**Picking a crystal by volume per atom among crystals of four elements**

We search 11 crystals of four elements for a volume per atom of 21.489 Å³, within 0.600 Å³, using PBE calculations in VASP, one candidate after another. The mean atomic mass of each candidate is already known and is listed below:

```json
[
  {"candidate": "LaYZnO4 (I4mm)", "mean atomic mass (u)": 51.03},
  {"candidate": "Al2In2Sb3N (Pmm2)", "mean atomic mass (u)": 82.86},
  {"candidate": "MnGe3Se3S (R3m)", "mean atomic mass (u)": 67.73},
  {"candidate": "LiCrSeS (R3m)", "mean atomic mass (u)": 42.49},
  {"candidate": "Co2NiIrSi8 (R3m)", "mean atomic mass (u)": 49.45},
  {"candidate": "MnCu2SnTe4 (I-42m)", "mean atomic mass (u)": 101.39},
  {"candidate": "Na2Al2SiPb (P4mm)", "mean atomic mass (u)": 55.87},
  {"candidate": "Si2GeSn2C3 (R3m)", "mean atomic mass (u)": 50.28},
  {"candidate": "La2TiRuO6 (R-3)", "mean atomic mass (u)": 52.28},
  {"candidate": "ScAl6InN8 (R-3m)", "mean atomic mass (u)": 27.11},
  {"candidate": "Lu2Mn3Co4C3 (P6/mmm)", "mean atomic mass (u)": 65.54}
]
```

In earlier results for crystals of four elements, crystals with a higher mean atomic mass mostly show a larger volume per atom. That is the rule used here to select candidates.

First, LaYZnO4 is calculated, giving 13.441 Å³. Too low. A higher mean atomic mass is needed, so MnGe3Se3S (67.73 u) is next, giving 21.389 Å³. Here the search ends, since this is the crystal we wanted.